The aim is a volume per atom of 13.67 Å³ for Tc (hcp), within 0.04 Å³, and the setting to vary is the pressure. Each run is an SCAN calculation in VASP 6.6.1. Runs are possible at 0, 5, 10 and 20 GPa, and at no other settings.

Starting at 0 GPa, I find 14.08 Å³.

The current result is too high. I use the fact that pressure lowers the volume per atom, so 10 GPa is the natural next step. It gives 13.70 Å³. That is within the tolerance, so I stop here.